Picking one of the films that contain copper by its surface energy

Task: which of 8 films that contain copper has a surface energy of 0.67 J/m², within 0.04 J/m²? We calculate the surface energy with PET-OMAD-S+D3(BJ) in UPET, one candidate at a time.

For each candidate, the mean nearest-neighbour distance is known from earlier work. Here are the values.

```json
[
  {"candidate": "TiCu4S4(001)", "crystal structure": "I-42m", "film": "15.7 Å", "mean nearest-neighbour distance (Å)": 2.256},
  {"candidate": "GaCuTeS(11-20)", "crystal structure": "R3m", "film": "7.9 Å", "mean nearest-neighbour distance (Å)": 2.301},
  {"candidate": "CuInS2(110)", "crystal structure": "I-42d", "film": "7.8 Å", "mean nearest-neighbour distance (Å)": 2.271},
  {"candidate": "CuScO2(11-20)", "crystal structure": "R-3m", "film": "8.0 Å", "mean nearest-neighbour distance (Å)": 1.860},
  {"candidate": "InCuO2(10-10)", "crystal structure": "R-3m", "film": "4.8 Å", "mean nearest-neighbour distance (Å)": 1.868},
  {"candidate": "CuCl(110)", "crystal structure": "zinc blende", "film": "5.6 Å", "mean nearest-neighbour distance (Å)": 2.237},
  {"candidate": "GaCuSe2(110)", "crystal structure": "I-42d", "film": "7.9 Å", "mean nearest-neighbour distance (Å)": 2.339},
  {"candidate": "Cu2O(111)", "crystal structure": "Pn-3m", "film": "9.8 Å", "mean nearest-neighbour distance (Å)": 1.816}
]
```

We use a trend from earlier results. In films that contain copper, a larger mean nearest-neighbour distance usually comes with a lower surface energy.

Candidate 1 is InCuO2(10-10). We get a surface energy of 1.77 J/m². Too high. We move to a larger mean nearest-neighbour distance and choose GaCuSe2(110), whose mean nearest-neighbour distance is 2.339 Å. The result is 0.68 J/m². This value is close enough to 0.67 J/m². We have found our crystal.